In this example, the question is at which pressure the minimum direct gap of LiGaSiO4 (C2/m) reaches 6.4 eV, within 0.1 eV. To answer it, we run calculations with PBE0@PBE in GPAW. For the geometry, the structures were taken as relaxed earlier with PBEsol. Keep in mind that runs can only be done at the following settings: 0, 4, 8 and 12 GPa.

Our first try is at 0 GPa, and it gives 6.2 eV.

The first run already used a setting at the end of the range, and its value came out too low. That leaves only the settings on one side of it, so the next run uses 4 GPa. It gives 6.4 eV.

Here the result matches the target of 6.4 eV within the tolerance, and the search ends.